**In4As3P (Pmm2) and the biaxial strain in the (001) plane needed for a target mean nearest-neighbour distance**

At which biaxial strain in the (001) plane does the mean nearest-neighbour distance of In4As3P (Pmm2) reach 2.578 Å, within 0.002 Å? Calculations with PBEsol in VASP 6.6.1 answer this. Each candidate setting must come from this list: -2.4, -1.2, 0, +1.2 and +2.4 %.

A first calculation at +2.4 % yields 2.613 Å. The value so far is too high. Since stretching a crystal usually moves its atoms apart, the next run moves to 0 %, which gives 2.595 Å.

A straight line through the last two runs reaches the target at about -2.3 %. The nearest available setting is -2.4 %, and it gives 2.577 Å. That meets the target of 2.578 Å within the tolerance, so no further runs are needed.